Goal: find the strain along [0001] under uniaxial stress at which the mean nearest-neighbour distance of Cd4TeSeS2 (P3m1) is 2.5929 Å, give or take 0.0007 Å. The calculations are done with AM05 in VASP 6.6.1. Runs can only be done at the following settings: -3, -2, -1 and 0 %.

Starting at -2 %, we get 2.5882 Å. Running -1 % next gives 2.5926 Å. The choice of side comes from the fact that stretching a crystal usually moves its atoms apart, and the value before it was too low. The target of 2.5929 Å is met within the tolerance, and the search ends here.